We search 10 crystals of the CdI2 type for a minimum direct gap of 2.410 eV, within 0.040 eV, calculating one candidate at a time with HSE06+D3(BJ) in VASP 6.6.1. Each crystal structure had been relaxed with r2SCAN+D3(BJ) beforehand. The candidates and their known mean atomic masses are as follows.

\begin{tabular}{lr}
\hline
candidate & mean atomic mass (u) \\
\hline
NiO2 & 30.2 \\
SiS2 & 30.7 \\
PdO2 & 46.1 \\
SiSe2 & 62.0 \\
SiO2 & 20.0 \\
SnS2 & 60.9 \\
SnSe2 & 92.2 \\
GeS2 & 45.6 \\
ZrS2 & 51.8 \\
HfSe2 & 112.1 \\
\hline
\end{tabular}

Among crystals of the CdI2 type, a higher mean atomic mass has mostly gone with a smaller minimum direct gap in earlier results, and the search uses this.

For HfSe2, calculated first, the result is 2.240 eV. This is too low, so a crystal with a lower mean atomic mass is next: SnSe2, with 92.2 u. It gives 1.879 eV. Contrary to the expectation from its mean atomic mass, SnSe2 is further from the target. We continue with this in mind. Since the value falls short of the target, SiSe2 follows, with a lower mean atomic mass of 62.0 u. It yields 1.867 eV. The result for SiSe2 moved away from the target, against the rule of thumb. So the mean atomic mass is not all that counts, and the search continues. To raise the result, we choose ZrS2, whose mean atomic mass of 51.8 u is lower. The calculation gives 2.396 eV. This result lies within the tolerance, which identifies the crystal being searched for.